The question here is at which share of Hf replaced by Zr the density of HfO2 (P4_2/nmc) reaches 8.1 g/cm³, within 0.2 g/cm³. It is answered with PET-MAD-S 1.6 calculations in UPET. Calculations for this entry are available only at 0, 25, 50, 75 and 100 %.

At 25 %, the starting point, the calculation yields 9.4 g/cm³. The value lies above the target. With only one point it is unclear in which direction to move, so the next run is at 0 %. It gives 10.5 g/cm³. A straight line through the last two runs reaches the target at about 55 %. The nearest available setting is 50 %, which gives 8.2 g/cm³. The result lies within the allowed deviation from the target, so the search ends after three runs.